The aim is the share of Cu replaced by Ni that brings the density of states near the Fermi level of Cu3Sn (Pmmn) to 0.94 states/eV per atom, within 0.03 states/eV per atom. Calculations with PBEsol in SIESTA 5.4.2 answer this. The calculations use structures previously relaxed with r2SCAN. The accessible settings are limited to 0, 16.7, 50 and 100 %.

The first run, at 0 %, gives 0.26 states/eV per atom. With the first run at an end of the range and its value too low, the remaining candidates all lie on one side. 50 % comes next and yields 0.53 states/eV per atom. Since the last step fell short, the run at 100 %, further in the same direction, follows and gives 0.92 states/eV per atom. This meets the target within tolerance, which ends the search.